This part looks for a crystal among 13 films that contain germanium whose electron affinity is 4.557 eV, with a tolerance of 0.100 eV. Candidates are calculated one after the other with PBEsol, using GPAW.

The mean nearest-neighbour distance of each candidate is already known from earlier calculations and is listed in the table below.

\begin{tabular}{lrrr}
\hline
candidate & crystal structure & film & mean nearest-neighbour distance (Å) \\
\hline
GePbSeS(100) & Pmn2\_1 & 10.2 Å & 2.594 \\
GeO2(001) & rutile & 5.8 Å & 1.811 \\
RbGeCl3(100) & P2\_1/m & 10.9 Å & 2.516 \\
HfGeTe4(110) & Cmc2\_1 & 7.7 Å & 2.711 \\
Ge3Te2S(010) & Cm & 4.0 Å & 2.592 \\
Mg2Ge(111) & antifluorite & 18.4 Å & 2.735 \\
Ga2GeS(110) & I-42d & 11.9 Å & 2.414 \\
Si2GeSnC2(11-20) & P3m1 & 5.2 Å & 1.957 \\
Ca4SiGe(101) & P4/mmm & 8.2 Å & 3.070 \\
MgTiAu2Ge2(11-20) & R3m & 4.3 Å & 2.517 \\
Si2Ge2Br(010) & – & 13 Å, H-capped, Br at the surface & 2.333 \\
BeGeAsP(11-20) & R3m & 7.5 Å & 2.219 \\
BeGeAs2(11-20) & P3m1 & 7.6 Å & 2.262 \\
\hline
\end{tabular}

Among films that contain germanium, the electron affinity has mostly been found to decrease as the mean nearest-neighbour distance becomes larger in earlier results, so this helped decide which candidate to try next.

The first calculation is for GePbSeS(100) and gives 3.967 eV. This is too low, so the next candidate has a smaller mean nearest-neighbour distance: Ga2GeS(110), with 2.414 Å. It gives 4.070 eV. Since the result is below the target, a crystal with a smaller mean nearest-neighbour distance is chosen next. This is BeGeAs2(11-20), whose mean nearest-neighbour distance is 2.262 Å, and it gives 4.563 eV. This matches the target of 4.557 eV within the tolerance, so the search among the crystals ends here.